The task is to find the biaxial strain in the (0001) plane at which the density of Al2GaInSe6 (R3) reaches 5.054 g/cm³, within 0.010 g/cm³. Calculations with PBE in GPAW 26.7.0 answer it. Settings are fixed in advance. They are -1.2, 0, +1.2 and +2.4 %, and runs are possible at these only.

First run: at 0 %, the value is 5.207 g/cm³. The value so far is too high. It is known that stretching a crystal usually lowers its density. The next setting is therefore +1.2 %. It gives 5.127 g/cm³.

The last two runs define a straight line. It meets the target near +2.3 %. The run is made at +2.4 %, the nearest setting, and gives 5.049 g/cm³. That is close enough to 5.054 g/cm³. No further runs are needed.